Biaxial strain in its plane required for a given mean nearest-neighbour distance of Ta3NbS8 (single layer)

This memo describes a search for the biaxial strain in its plane at which Ta3NbS8 (single layer) has a mean nearest-neighbour distance of 2.477 Å, with a tolerance of 0.002 Å. The calculations use PBEsol in the unnamed plane-wave code. Calculations are available only at the following settings: 0, +1, +2 and +3 %.

At +3 %, the initial run gives 2.480 Å.

The value so far is too high. Since stretching a crystal usually moves its atoms apart, the next run uses +1 %, which gives 2.464 Å.

Since the target is bracketed by the runs at +1 % and +3 %, an intermediate setting of +2 % is chosen. The result is 2.471 Å.

Although the results for +2 % and +3 % enclose the target of 2.477 Å, neither lies within the tolerance, and no setting between them is available. The closest result is 2.480 Å, obtained with +3 %. A linear estimate puts the required setting at about +2.7 %.